# Screening films that contain copper by work function

Of 10 films that contain copper, we looked for one with a work function of 3.3 eV to within 0.1 eV, calculating the work function with PBEsol in VASP 6.6.1 for one candidate at a time.

Earlier calculations had given the mean nearest-neighbour distance for every candidate, as listed below.

| candidate | crystal structure | film | mean nearest-neighbour distance (Å) |
|---|---|---|---|
| Al3NiCu(11-20) | P3m1 | 4.1 Å | 2.4204 |
| Cu2AuO6(001) | – | 7 Å, Cu at the surface | 1.9672 |
| ZrCuSn2(100) | P4/nmm | 4.1 Å | 2.6475 |
| YCu(110) | CsCl type | 14.5 Å | 2.8351 |
| Ti2AlCu(001) | P2_1/m | 15.0 Å | 2.6138 |
| NiCu2Ag(110) | P4mm | 7.6 Å | 2.4398 |
| MgZn2CuO4(010) | – | 11 Å, Cu at the surface | 1.9132 |
| CoNiCu2(110) | Pmmm | 8.1 Å | 2.3872 |
| MnAlCdCu(110) | P4mm | 6.0 Å | 2.5644 |
| CuTe(110) | rock salt | 5.7 Å | 2.6286 |

We relied on a trend seen earlier for films that contain copper, where those with a larger mean nearest-neighbour distance mostly had a smaller work function.

1. We started with MgZn2CuO4(010), which gave 6.0 eV.
2. Since the result was too high, we chose ZrCuSn2(100), with a larger mean nearest-neighbour distance of 2.6475 Å. It gave 4.3 eV.
3. This was too high, so the next candidate had a larger mean nearest-neighbour distance: YCu(110), at 2.8351 Å. It gave 3.3 eV.

It met the target of 3.3 eV, so no further crystals were examined.